Search of crystals of space group P-3m1 for a given minimum direct gap

Goal: among 11 crystals of space group P-3m1, find one with a minimum direct gap of 2.78 eV, within 0.10 eV. Minimum direct gap is calculated one candidate at a time with HSE06 in VASP. These calculations start from structures relaxed with PBEsol.

Available beforehand: mean atomic mass for every candidate.

```
candidate	mean atomic mass (u)
Rb4TiPtH12	33.16
SrZn2P2	56.07
CaMg2As2	47.71
BaSr2Zr3O9	48.68
Mg2SnS3	43.92
CaMg2Bi2	101.33
BaMg2Sb2	85.89
AlIn2N3	49.77
CaMg2Sb2	66.44
Zr2HfO6	50.77
Y2GaInO6	45.83
```

Among crystals of space group P-3m1, earlier results link a higher mean atomic mass to a smaller minimum direct gap in most cases. The search uses this to pick the next candidate. Starting with CaMg2Sb2, the minimum direct gap comes out as 2.02 eV. Result too low. Next candidate SrZn2P2, mean atomic mass 56.07 u, lower than before. Result 1.89 eV. The result for SrZn2P2 moved away from the target, against the rule of thumb. Mean atomic mass is not all that counts. Result too low. Next candidate Mg2SnS3, mean atomic mass 43.92 u, lower than before. Result 2.05 eV. The result is below target, so Rb4TiPtH12, with a lower mean atomic mass of 33.16 u, is next. It gives 2.74 eV. The result is close enough to 2.78 eV, so this crystal is the one. Search finished.